Among 11 crystals of space group I-4m2 that contain selenium, we look for one with a Young's modulus of 47 GPa, within 2 GPa, calculating each candidate separately with PET-OMAD-S in UPET 0.3.1. The volume per atom of each candidate is known from earlier calculations and is listed below.

| candidate | volume per atom (Å³) |
|---|---|
| Zn2BeSe3 | 20.456 |
| Hg5Se4S | 28.100 |
| MgCd4SeS4 | 24.910 |
| ZnHg2SeS2 | 24.133 |
| In2AgAsSe2 | 27.653 |
| Ga2CuPSe2 | 20.979 |
| ZnBeTeSe | 22.219 |
| MgHg2SeS2 | 25.378 |
| Mg2HgTe2Se | 31.204 |
| Zn2HgSe2S | 23.177 |
| ZnCd2Se3 | 26.108 |

The choice here is guided by earlier results for crystals of space group I-4m2 that contain selenium: a larger volume per atom mostly comes with a lower Young's modulus. The first candidate is Hg5Se4S, and its Young's modulus comes out as 37 GPa. The value falls short of the target, so the next choice is ZnCd2Se3, whose volume per atom is smaller at 26.108 Å³. Its result is 50 GPa. A linear estimate based on the last two results points to a volume per atom of about 26.568 Å³, and In2AgAsSe2, the nearest remaining candidate at 27.653 Å³, yields 47 GPa. With this result, the search has found its crystal after three runs.